Worked exercise: using MACE-MPA-0 in MACE 0.3.16, determine the biaxial strain in the (0001) plane for which the in-plane stress of Zr3Ti2Pb5O15 (R3m) equals 6.0 GPa to within 0.6 GPa. Runs are available at -2.4, -1.2, +1.2 and +2.4 % only, so the answer must be sought among these settings.

At -1.2 % the calculation gives -3.2 GPa.

As the current value is too low and more stretching needs more tensile stress, the search moves to +1.2 %. This gives 3.0 GPa.

A linear estimate from the last two runs puts the target at roughly +2.4 %. The nearest setting we can use is +2.4 %, and there the result is 5.8 GPa.

That result is close enough to the target of 6.0 GPa, and the search ends after three runs.